Locating a required minimum direct gap among crystals that contain antimony

This search aims to identify, among 12 crystals that contain antimony, one whose minimum direct gap equals 0.667 eV within 0.070 eV. The minimum direct gap of each candidate is computed individually with PBEsol in VASP. The formation energy of each candidate is known from earlier calculations and is listed below.

```json
[
  {"candidate": "Hf2Sb2O7", "structure": "Fd-3m", "formation energy (eV/atom)": -2.447},
  {"candidate": "Bi3SbTe3S3", "structure": "Cm", "formation energy (eV/atom)": -0.221},
  {"candidate": "Ga4SbAsP2", "structure": "P-42m", "formation energy (eV/atom)": -0.258},
  {"candidate": "CaSbCN", "structure": "R3m", "formation energy (eV/atom)": -0.042},
  {"candidate": "Sb2As2Te3S3", "structure": "Cm", "formation energy (eV/atom)": -0.085},
  {"candidate": "WSb2S6", "structure": "Aea2", "formation energy (eV/atom)": -0.203},
  {"candidate": "GeSb2O6", "structure": "P-31m", "formation energy (eV/atom)": -1.380},
  {"candidate": "TaVSb2O10", "structure": "Amm2", "formation energy (eV/atom)": -1.857},
  {"candidate": "LiZnSb", "structure": "P6_3mc", "formation energy (eV/atom)": -0.366},
  {"candidate": "KNa4CuSb2", "structure": "R-3m", "formation energy (eV/atom)": -0.331},
  {"candidate": "AgSbS2", "structure": "R-3", "formation energy (eV/atom)": -0.179},
  {"candidate": "Ta2NbSbO10", "structure": "Pm", "formation energy (eV/atom)": -2.364}
]
```

Among crystals that contain antimony, earlier results indicate that a higher formation energy mostly goes with a smaller minimum direct gap. The search uses this as a guide.

1. The first crystal taken up is Ta2NbSbO10, and its minimum direct gap is found to be 2.223 eV.
2. As the value is too high, a candidate with a higher formation energy is selected, namely KNa4CuSb2, with -0.331 eV/atom. Its result is 0.974 eV.
3. This is above the target, so a crystal with a higher formation energy is taken next. The choice is CaSbCN, whose formation energy is -0.042 eV/atom, and it gives 0.667 eV.

This lies within the tolerance, and the crystal is accordingly the one being looked for.